The aim is to find the pressure for which CdCu2SnTe4 (I-42m) has a mean nearest-neighbour distance of 2.610 Å, to within 0.001 Å. Calculations with PBEsol, carried out in VASP, serve this purpose. The set of permitted settings comprises 0, 0.5, 1 and 1.5 GPa and nothing beyond these.

The starting point is 0 GPa, which gives 2.618 Å.

The result so far is too high. The relation that pressure usually brings the atoms closer together determines the side on which the search continues, and the calculation at 0.5 GPa yields 2.610 Å. The target is thereby reached within the tolerance, and the search closes after two runs.